Step by step: choosing the biaxial strain in the (0001) plane for a wanted maximum atomic spin moment in MnRuAs (P-62m)

The task was to find the biaxial strain in the (0001) plane that brought the maximum atomic spin moment of MnRuAs (P-62m) to 3.546 μB, within 0.002 μB. Each run was a PBEsol calculation done in SIESTA 5.4.2. We could only run calculations at -3, -1.5, 0, +1.5 and +3 %, so we limited the search to these settings.

We started at 0 % and got 3.511 μB. Too low. One run did not tell us the direction, so we made a second one at +3 % and got 3.551 μB. Since the target fell between the values at 0 % and +3 %, the next run was at +1.5 %, in between. The result was 3.546 μB. That met the target: at +1.5 % the value was 3.546 μB. We needed three runs in total to reach 3.546 μB.

To review the procedure, the table below shows every run in the order in which it was performed.

| strain (%) | max. spin moment of an atom (μB) |
|---|---|
| 0 | 3.511 |
| 3 | 3.551 |
| 1.5 | 3.546 |